For YIr (CsCl type), the share of Ir replaced by Ag is sought at which the lattice parameter a amounts to 3.382 Å, with a tolerance of 0.010 Å. Calculations with PBEsol in VASP 6.6.1 serve to find it. The settings open to calculation are restricted to 0, 33.3, 66.7 and 100 %.

The starting point is 33.3 %, for which 3.437 Å is found. The value obtained is too high. To establish which way to go, a further run is carried out at 100 %, which yields 3.581 Å. A linear estimate from the last two runs places the target at about 8 %. The run is therefore made at 0 %, the nearest available setting, and yields 3.384 Å. With this result the target of 3.382 Å is reached within the tolerance, and the search is ended.